# Which of the crystals that contain iron has the degree of spin polarisation near the Fermi level we want

We look for a crystal with a degree of spin polarisation near the Fermi level of 65.37 %, within 4.00 %, among 12 crystals that contain iron, calculating one candidate after another with PBE in CP2K. The crystal structures had already been relaxed with LDA before these calculations were made.

The table below gives the mean atomic mass, already known, for each of the candidates.

| candidate | structure | mean atomic mass (u) |
|---|---|---|
| Fe7Co | Im-3m | 56 |
| FeO | rock salt | 36 |
| HfTa2Fe | P4/mmm | 149 |
| Fe2SeO | I-4m2 | 52 |
| Fe7Ni | C2/m | 56 |
| ZrTa2Fe | P4/mmm | 127 |
| FeCoNi2 | Cm | 58 |
| Ta2MnFe | P4/mmm | 118 |
| Fe3Ni3Pt2 | P4mm | 92 |
| Fe2SiO4 | I-42m | 29 |
| Fe5Ni2Pt3 | P2/m | 98 |
| SrFe2PbO6 | P4/mmm | 50 |

For crystals that contain iron, past results indicate that the mean atomic mass and the degree of spin polarisation near the Fermi level tend to move in opposite directions. A higher mean atomic mass therefore points to a lower degree of spin polarisation near the Fermi level, which informs the next choice. First up is Fe2SeO: its degree of spin polarisation near the Fermi level comes out at 71.47 %. To bring the value down, the next choice has a higher mean atomic mass: FeCoNi2, at 58 u, giving 62.91 %. With that result, the search has found its crystal, after two runs.